Problem: 8 crystals that contain tellurium are candidates for an effective electron mass of 0.145 mₑ, within 0.006 mₑ. We calculate them one by one with AM05 in Quantum ESPRESSO. All crystal structures had first been relaxed with PBEsol. Start from minimum direct gap, known for each candidate from earlier calculations.

```
candidate       minimum direct gap (eV)
Cd5Te4Se (R3m)                     0.41
Mg4TeS3 (P3m1)                     1.45
BeCd4Te5 (R3m)                     0.96
Zn4TeS3 (P3m1)                     0.31
ZnCd4Te5 (R3m)                     0.70
MgCd4Te5 (R3m)                     0.94
Zn5Te4Se (R3m)                     0.73
CaMgTe2 (P3m1)                     2.41
```

Earlier results for crystals that contain tellurium show that a larger minimum direct gap mostly goes with a larger effective electron mass. This guides the choice. We start with Mg4TeS3: 0.250 mₑ. The result is above the target, so we move to a smaller minimum direct gap and take Zn4TeS3, at 0.31 eV. Result: 0.143 mₑ. Its value matches 0.145 mₑ within the tolerance, so this is the crystal looked for.